A target defect formation energy among niobium vacancies in crystals that contain carbon

Using SevenNet-l3i5 in SevenNet 0.13.0, we calculate the defect formation energy of 11 niobium vacancies in crystals that contain carbon one at a time until one lies within 0.1 eV of 3.7 eV. For each candidate the maximum shift of a host atom is already known from previous calculations, as shown below.

```
candidate	crystal structure	defect	max. shift of a host atom (Å)
Ti2NbCN2	Amm2	Nb vacancy (next to 2 C and 4 N), cell of 23 atoms	0.174
Nb4CN3	Cm	Nb vacancy (next to 3 C and 3 N), cell of 23 atoms	0.258
NbSiC2	R3m	Nb vacancy, cell of 27 atoms	0.166
Nb2AlC	P6_3/mmc	Nb vacancy, cell of 31 atoms	0.056
NbC	rock salt	Nb vacancy, cell of 53 atoms	0.047
TaNbC2	R-3m	Nb vacancy, cell of 27 atoms	0.079
NbVCN	P3m1	Nb vacancy, −1.5% biaxial strain in the (0001) plane, cell of 35 atoms	0.076
TaNbC	P3m1	Nb vacancy, cell of 26 atoms	0.092
TaNbCN	P-6	Nb vacancy (3-fold site), cell of 35 atoms	0.152
Ta2NbCN2	Pm	Nb vacancy, cell of 35 atoms	0.090
Hf4Nb2C3N3	Pm	Nb vacancy (next to 4 C and 2 N), cell of 23 atoms	0.087
```

The search is guided by earlier results for niobium vacancies in crystals that contain carbon: where the maximum shift of a host atom is larger, the defect formation energy is mostly higher too.

We start with the Nb vacancy in Ta2NbCN2 and obtain a defect formation energy of 4.5 eV. The value is too high. The Nb vacancy in NbC, with a smaller maximum shift of a host atom of 0.047 Å, comes next and gives 3.4 eV. Drawing a straight line through the last two results gives a maximum shift of a host atom of about 0.059 Å for the target. Next, then, is the Nb vacancy in Nb2AlC (0.056 Å), with 3.7 eV. This crystal is the one that was looked for, and the search ends.